A crystal with a density of 3.4 g/cm³ (tolerance 0.1 g/cm³) is sought among 14 crystals that contain gallium. Each candidate is calculated in turn, using GFN1-xTB in tblite. For every candidate the mean atomic mass is known beforehand. It is given below.

| candidate | structure | mean atomic mass (u) |
|---|---|---|
| AlGa2As2P | Imm2 | 57.9 |
| Al2GaP3 | Imm2 | 36.1 |
| Al5GaAs3P3 | P31m | 43.5 |
| AlGa3InAs5 | Imm2 | 72.6 |
| Al3Ga2SbP4 | Cm | 46.6 |
| Al3Ga4As7 | R3m | 63.2 |
| Ga4AsP3 | P3m1 | 55.8 |
| Ga3InAs4 | Cc | 78.0 |
| AlGa4InAs5P | Cm | 68.9 |
| Ga2In5As7 | R3m | 88.4 |
| Ga3BiN4 | Pm | 59.3 |
| Al3Ga3As5P | Cm | 58.0 |
| Al4GaSbAs4 | R3m | 59.9 |
| Ga5InAs6 | P31m | 76.1 |

The selection was guided by earlier results for crystals that contain gallium, according to which those with a higher mean atomic mass mostly have a higher density. The search begins with Ga3BiN4, which gives 6.8 g/cm³. This is too high, so a crystal with a lower mean atomic mass is taken next: Al2GaP3, with 36.1 u. It gives 2.8 g/cm³. Linear estimate: mean atomic mass about 39.6 u. The closest remaining candidate is Al5GaAs3P3, at 43.5 u. Result: 3.3 g/cm³. This crystal is the one sought, and the search ends here.